Which biaxial strain in the (001) plane gives Ni2SiGe (Pmn2_1) a volume per atom of 12.865 Å³? A deviation of up to 0.009 Å³ is accepted. The volume per atom is calculated with SevenNet-l3i5 in SevenNet. The available settings are 0, +1, +2 and +3 %. No others can be computed.

We start at +3 % and get 13.036 Å³.

The result is too high, and stretching a crystal usually gives it more volume. So +2 % is the next setting. It yields 12.981 Å³.

By a linear estimate, the target lies at about -0.1 %. The closest available setting is 0 %, and it gives 12.864 Å³.

The target is 12.865 Å³, and this result lies within the tolerance. We stop here.